The aim was to find the biaxial strain in the (0001) plane at which the density of Al2InAs3 (P3m1) came to 4.630 g/cm³, within 0.010 g/cm³. The runs used PBEsol in GPAW. Only a fixed set of settings was available for the simulations: -3, -2, -1 and 0 %.

At 0 %, the starting point, the result was 4.433 g/cm³.
With the current value too low, the search drew on a basic fact: stretching a crystal usually lowers its density. Following it, the next run was made at -1 % and gave 4.497 g/cm³.
A linear estimate from the last two runs put the target near -3.1 %, so the run was made at -3 %, the closest setting available. It gave 4.629 g/cm³.
That was close enough to 4.630 g/cm³, and the search ended after three runs.